Finding the biaxial strain in the (001) plane that gives NbW2MoTe3S5 (Pm) the wanted mean nearest-neighbour distance

Using VASP with r2SCAN+D3(BJ), I searched for the biaxial strain in the (001) plane at which the mean nearest-neighbour distance of NbW2MoTe3S5 (Pm) comes to 2.491 Å, within 0.001 Å. Calculations were possible at -3, -2, -1 and 0 %, and at no other settings.

First run at 0 %: 2.495 Å.

The value so far is too high. Since stretching a crystal usually moves its atoms apart, the next run goes to -1 %, which gives 2.491 Å.

Good enough. The search ends here, after two runs in total.